For ZnCd3Te2Se2 (Pm), we look for the biaxial strain in the (001) plane at which the volume per atom equals 28.84 Å³ within a tolerance of 0.04 Å³. The answer is found by running Stillinger-Weber calculations in LAMMPS 22 Jul 2025 at several settings. The settings available for runs are -2.25, -1.5, -0.75 and 0 %, and each run uses exactly one of them.

A first calculation at -2.25 % returns 28.55 Å³.
The value so far was too low, and since stretching a crystal usually gives it more volume, the search moved to -1.5 %, which gave 28.81 Å³.
The result falls within the tolerance around the target 28.84 Å³, which ended the search after two runs.